Screening crystals that contain cadmium for one particular band gap

Among 12 crystals that contain cadmium, we look for a band gap of 1.602 eV, within 0.080 eV. Calculations with r2SCAN in VASP handle one candidate at a time.

Each candidate's formation energy is already known from past calculations. The table gathers them in one place.

```
candidate,structure,formation energy (eV/atom)
ZnCd2Br4F2,P4/mmm,-1.45
CdSn2As2,R-3m,-0.08
Cd5Te2Se2S,Imm2,-0.66
Ca3Cd8,Im-3m,-0.26
CdCu2SnTe4,P1,-0.22
Cs4CdPb3Br12,Im-3m,-1.59
Zn3CdSe4,P-43m,-0.81
Cd3Te2Se,P3m1,-0.61
ZnCd5S6,Cm,-0.82
CsKCdSe2,P-4m2,-0.80
Zn2CdCo6Si3,Cmmm,-0.20
CdHgSnSe3,P3m1,-0.36
```

Among crystals that contain cadmium, a higher formation energy usually goes with a smaller band gap. The search uses this as a guide.

The first calculation is for CdHgSnSe3. It yields 0.539 eV. This is below the target. A candidate with a lower formation energy should help, and ZnCd5S6 has one, at -0.82 eV/atom. Its result is 1.637 eV. The result falls within the tolerance. This is the crystal the search set out to find.